Which biaxial strain in the (0001) plane gives MgCO3 (R-3c) the wanted volume per atom

At which biaxial strain in the (0001) plane does the volume per atom of MgCO3 (R-3c) reach 9.622 Å³, within 0.020 Å³? We answer this with PBE calculations in VASP 6.6.1. The setting can take the values 0, +1, +2 and +3 %, and runs at intermediate settings are not possible.

The search begins at +1 %, which gives 9.738 Å³.

So far the result is too high. It is known that stretching a crystal usually gives it more volume. This points to 0 % as the next setting, which yields 9.616 Å³.

With this, the target is met and the search is complete.

Between the calculated points, 9.622 Å³ itself would fall at roughly +0.05 %.